The aim is to determine the pressure for which Ag2Ge2O3 (R-3m) attains a lattice parameter a of 5.5343 Å, within a tolerance of 0.0070 Å. The calculations are carried out in UPET 0.3.1 with PET-OMAD-S. Calculations are available only at the following settings: 0, 1.5, 3, 4.5 and 6 GPa.

Starting at 0 GPa, the value obtained is 5.5533 Å. So far the result is too high. It is known that pressure usually shortens the lattice parameters. The search therefore moves to 3 GPa, which yields 5.4860 Å. The straight line defined by the last two runs meets the target at approximately 0.8 GPa. The next run is therefore made at 1.5 GPa, the nearest available setting, giving 5.5188 Å. The target of 5.5343 Å is not reached within the tolerance at any available setting. It falls between the values obtained at 0 GPa and 1.5 GPa, which are neighbours in the list of settings. The setting 1.5 GPa gives the nearest value, 5.5188 Å, and linear interpolation suggests about 0.8 GPa for the target.